The aim is to establish the strain along [100] under uniaxial stress for which the density of Fe3Co3Ni4Pd2 (Cm) lies within 0.009 g/cm³ of 9.458 g/cm³. To this end, runs at several settings were made with SevenNet-l3i5 in SevenNet. It should be understood that results can be obtained solely at 0, +1.2, +2.4 and +3.6 %.

The first run, at 0 %, gives 9.479 g/cm³. The value obtained so far is too high. Since stretching a crystal usually lowers its density, the next run is made at +2.4 %, which gives 9.391 g/cm³.

Since the results at 0 % and +2.4 % lie on either side of the target, a setting between them, +1.2 %, is chosen next. The value obtained is 9.436 g/cm³. For the neighbouring settings 0 % and +1.2 %, the results lie on either side of the target of 9.458 g/cm³. Neither is close enough to it. A linear estimate puts the target at about +0.6 %, and the closest of the available settings is 0 %, which gives 9.479 g/cm³.

The runs described above are listed below in the order in which they were carried out.

```
strain (%)  density (g/cm³)
0                     9.479
2.4                   9.391
1.2                   9.436
```